# Which strain along [001] under uniaxial stress gives MgPbP2 (I-42d) the median optical transition energy we want?

The task is to find the strain along [001] under uniaxial stress at which MgPbP2 (I-42d) has a median optical transition energy of 4.124 eV, within 0.004 eV. I use HSE06 in VASP 6.6.1 for the calculations. For this exercise, runs are possible at 0, +0.8, +1.6 and +2.4 % only.

At 0 %, the first result is 4.144 eV. Too high on the first run, at a setting that cannot be pushed further: so the remaining candidates all lie on one side. The next run uses +0.8 % and gives 4.122 eV. The result lies within the tolerance, so I am done after two runs. By interpolation between runs, the setting for exactly 4.124 eV is about +0.727 %.